Exercise: at which biaxial strain in the (001) plane does the strain normal to the plane of HfSiC2 (P-4m2) reach −1.4 %, within 0.3 %? Calculations with PET-MAD-S 1.6 in UPET answer this. The available settings are limited to -2, -1, +1 and +2 %.

The first run, at +2 %, gives −2.9 %.

So far the result is too low, and a crystal that is stretched in a plane usually gets thinner across it. This points to +1 %, which gives −1.4 %.

The result meets the target −1.4 % within the tolerance, so no further run is needed.